The question addressed is at which pressure the lattice parameter a of Co3RuSi8 (Cmmm) reaches 7.5832 Å, within 0.0060 Å. This is answered by PBEsol calculations in CP2K 2026.2. Calculations can be carried out only at the following settings: 0, 2.5, 5 and 10 GPa.

A first run was made at 0 GPa, giving 7.6030 Å. The value obtained so far is too high. Since pressure usually shortens the lattice parameters, the next run is made with 5 GPa, which gives 7.5406 Å. A straight line through the last two runs reaches the target at about 1.6 GPa. The nearest available setting, 2.5 GPa, was run next and gave 7.5712 Å. The target of 7.5832 Å lies between the results for 0 GPa and 2.5 GPa, which are neighbouring settings, but neither result is within the tolerance. The closest result, 7.5712 Å, is obtained with 2.5 GPa. A straight line between the two results reaches the target at about 1.6 GPa.